Which of the crystals of space group Pnma has the wanted minimum direct gap: work so far

This search covers 12 crystals of space group Pnma. The aim is a minimum direct gap of 6.45 eV, with a tolerance of 0.08 eV, and the minimum direct gap is computed with LDA in VASP for one candidate at a time. We did not relax the structures with the same method. They had been relaxed with r2SCAN+D3(BJ) before these calculations.

To guide the choice, the table gives the mean atomic mass of every candidate, which we already have.

\begin{tabular}{lr}
\hline
candidate & mean atomic mass (u) \\
\hline
MoSeS & 69 \\
BiIO & 117 \\
CO2 & 15 \\
SeC2S2N2 & 28 \\
Se2C & 57 \\
H9C14I & 13 \\
BiSeI & 138 \\
Te2C & 89 \\
BiSCl & 92 \\
CS2 & 25 \\
Bi2Se3 & 131 \\
BiSI & 123 \\
\hline
\end{tabular}

We let earlier results guide the search. For crystals of space group Pnma, those with a higher mean atomic mass have mostly shown a smaller minimum direct gap. For the first candidate, Bi2Se3, the result is 0.92 eV. This falls short of the target. A candidate with a lower mean atomic mass is needed, and CO2, with a mean atomic mass of 15 u, gives 6.46 eV. This crystal is the one we were looking for, so the search stops here.